At what strain along [110] under uniaxial stress does TiAlIrRu (P4mm) reach a density of 10.77 g/cm³, to within 0.01 g/cm³? I run PET-OMat-S calculations in UPET to answer that. I can run the calculations at -1, 0, +1 and +2 % and at no other settings.

The first run, at 0 %, gives 10.75 g/cm³. So far the value comes out too low. I choose -1 % next because stretching a crystal usually lowers its density, and it gives 10.80 g/cm³. Although 10.77 g/cm³ falls between the results for the neighbouring settings -1 % and 0 %, neither of them comes within the tolerance, so the search ends without a match. Of the two, 0 % comes closest with 10.75 g/cm³, and interpolating linearly between them puts the target near -0.4 %.